Which of 11 films that contain aluminium has a work function of 4.032 eV, within 0.050 eV? To find out, we calculate the work function for one candidate after another with PBE in Quantum ESPRESSO.

For each candidate, the mean nearest-neighbour distance is known from earlier work, and the table below summarises it.

```json
[
  {"candidate": "Al3Ag(100)", "crystal structure": "C2/m", "film": "14.3 Å", "mean nearest-neighbour distance (Å)": 2.794},
  {"candidate": "Li3Al5Cd2(110)", "crystal structure": "–", "film": "11 Å, Cd at the surface", "mean nearest-neighbour distance (Å)": 2.750},
  {"candidate": "Ti2Al3Cu(010)", "crystal structure": "Cm", "film": "7.7 Å", "mean nearest-neighbour distance (Å)": 2.625},
  {"candidate": "Al2CuAg(100)", "crystal structure": "Imm2", "film": "8.7 Å", "mean nearest-neighbour distance (Å)": 2.594},
  {"candidate": "Y2AlGe2Sn(100)", "crystal structure": "C2/m", "film": "20.8 Å", "mean nearest-neighbour distance (Å)": 2.862},
  {"candidate": "Al2CoCu(110)", "crystal structure": "Cmme", "film": "4.2 Å", "mean nearest-neighbour distance (Å)": 2.425},
  {"candidate": "Al3CuIr(11-20)", "crystal structure": "P3m1", "film": "6.3 Å", "mean nearest-neighbour distance (Å)": 2.489},
  {"candidate": "Al2NiPt(100)", "crystal structure": "Pmn2_1", "film": "6.2 Å", "mean nearest-neighbour distance (Å)": 2.473},
  {"candidate": "SrZrAl2Ge2(010)", "crystal structure": "Imm2", "film": "8.5 Å", "mean nearest-neighbour distance (Å)": 2.647},
  {"candidate": "GaAlP2(0001)", "crystal structure": "–", "film": "13 Å, Al at the surface", "mean nearest-neighbour distance (Å)": 2.348},
  {"candidate": "NbAl3Pt2(110)", "crystal structure": "Pmc2_1", "film": "7.4 Å", "mean nearest-neighbour distance (Å)": 2.499}
]
```

Earlier results for films that contain aluminium show that those with a larger mean nearest-neighbour distance mostly have a smaller work function, and this guides which candidate to try next. Starting with Al2NiPt(100), the work function is 4.684 eV. Because the result is too high, we choose SrZrAl2Ge2(010) next, whose mean nearest-neighbour distance of 2.647 Å is larger. Its value is 3.510 eV. A linear estimate based on the last two results points to a mean nearest-neighbour distance of about 2.570 Å. Among the candidates still open, Al2CuAg(100) (2.594 Å) is nearest, giving 4.118 eV. The linear estimate from the last two results is a mean nearest-neighbour distance of about 2.601 Å, so we take Ti2Al3Cu(010), whose mean nearest-neighbour distance of 2.625 Å is nearest among those left. It gives 4.018 eV. That meets the target: Ti2Al3Cu(010) gives 4.018 eV, after four runs in total.